Setting the volume per atom of BaSn2PbO6 (P4/mmm) through the strain along [110] under uniaxial stress

This section finds the strain along [110] under uniaxial stress that gives BaSn2PbO6 (P4/mmm) a volume per atom of 13.81 Å³. The tolerance is 0.01 Å³. r2SCAN calculations in VASP 6.6.1 are used. Calculations can be done at -1.6, -0.8, 0, +0.8 and +1.6 % only.

First run: 0 %, giving 13.87 Å³. So far the value is too high. We know that stretching a crystal usually gives it more volume. The search therefore moves to -1.6 % and obtains 13.76 Å³. Drawing a straight line through the last two results gives about -0.87 %. At -0.8 %, the nearest setting, the result is 13.81 Å³. That is close enough to 13.81 Å³. No further runs are needed.